For In2O3 (R-3c), the biaxial strain in the (0001) plane is changed until the minimum direct gap comes to 0.929 eV, within 0.010 eV. Method: PBEsol. Program: VASP. Runs are available only at -1.5, 0, +1.5 and +3 %.

At 0 %, the first run gives 1.142 eV. Too high. A second run at −1.5 % shows which way to go. It gives 1.198 eV. The last step went the wrong way. The next run is at +3 %, on the other side. It gives 0.930 eV. This is within the tolerance. The search ends.